Among 11 crystals that contain aluminium, one is sought whose elastic constant C11 is 273 GPa, within 8 GPa. Each candidate is calculated in turn, using PET-OMat-S in UPET.

Earlier calculations give the formation energy for every candidate. They are listed below.

```
candidate           formation energy (eV/atom)
TaAl2Co (I4/mmm)                         -0.09
Al6AsN5 (P31m)                           -1.13
ScAl2InN4 (P3m1)                         -1.04
Ti2Al3NiRu4 (P4mm)                       -0.70
Al2RhMo (P4/mmm)                         -0.48
CrAl5 (R-3c)                             -0.10
Al4CdAs4Se (R3m)                         -0.50
AlCoRu (I4mm)                            -0.26
Al6Pt3Rh (P3m1)                          -0.96
YSc2Al2N5 (R-3m)                         -1.51
Al5SbAs3P (R3m)                          -0.41
```

For crystals that contain aluminium, a higher formation energy mostly goes with a lower elastic constant C11. The search uses this as a guide. The first candidate is Al4CdAs4Se. Its elastic constant C11 comes out as 112 GPa. This falls short of the target. The next crystal, YSc2Al2N5, has a lower formation energy of -1.51 eV/atom. Its result is 374 GPa. A straight line through the last two results puts the target at a formation energy of about -1.12 eV/atom. Of the candidates left, Al6AsN5 comes nearest, at -1.13 eV/atom. It gives 278 GPa. That matches the target. No further crystal needs to be checked.